### Tuning the maximum zone-centre phonon frequency without LO shift of MgCdF4 (Cmmm) by biaxial strain in the (010) plane

This entry seeks the biaxial strain in the (010) plane at which MgCdF4 (Cmmm) has a maximum zone-centre phonon frequency without LO shift of 506.6 cm⁻¹. A deviation of 5.0 cm⁻¹ is accepted. The runs use PBEsol in Quantum ESPRESSO 7.5. Runs are available only at the following settings: -3, -1.5, 0, +1.5 and +3 %.

Starting at -3 % gives a value of 564.9 cm⁻¹. The first setting tried was the outermost one available. The value it produced was too high. Only one direction is left open. The next run uses -1.5 % and returns 506.0 cm⁻¹. This is close enough to the target. No further runs are needed.